**Determination of the biaxial strain in the (0001) plane yielding a specified band gap for AlGaF6 (R-3)**

A band gap of 5.936 eV, within 0.008 eV, was sought for AlGaF6 (R-3) by varying the biaxial strain in the (0001) plane. All runs were performed with revTPSS in VASP. Before the present calculations, all structures had been relaxed using PBE. No settings other than 0, +0.75, +1.5 and +2.25 % can be used in the calculations.

At +0.75 %, the first calculation yielded 5.986 eV. The result exceeds the target. Since one run cannot indicate the direction, a further run was made at +1.5 %, which yielded 5.934 eV. As this falls within the tolerance, no further settings were examined.